Aim: find which of 11 crystals that contain cobalt has a longitudinal speed of sound of 4.2 km/s, within 0.1 km/s. The longitudinal speed of sound is calculated with SevenNet-0 in SevenNet, one candidate at a time.

Earlier calculations give the mean nearest-neighbour distance of each candidate. The table lists them.

```
candidate	mean nearest-neighbour distance (Å)
Co5Ir3 (Fmm2)	2.5237
Al3CoNiRh (P3m1)	2.4973
MgCo2O3 (Imm2)	1.9853
CoNiCuRu (I-4m2)	2.5588
Ti4Ga2FeCo5 (Amm2)	2.4706
MnFe2Co (P3m1)	2.4196
Al3Co2Ag (Cm)	2.4561
CoRh2 (fluorite)	2.4384
TaNbCo2 (P4/mmm)	2.6081
TaAlCo2 (P4/mmm)	2.5623
MnFe3CoNiPt2 (Amm2)	2.5180
```

The choice uses a trend seen before in crystals that contain cobalt. Crystals of this kind with a larger mean nearest-neighbour distance mostly have a lower longitudinal speed of sound.

The first candidate, TaAlCo2, gives 4.8 km/s. This is too high. The next choice is TaNbCo2, whose mean nearest-neighbour distance is larger, at 2.6081 Å. It gives 4.2 km/s. This crystal meets the target. The search is complete.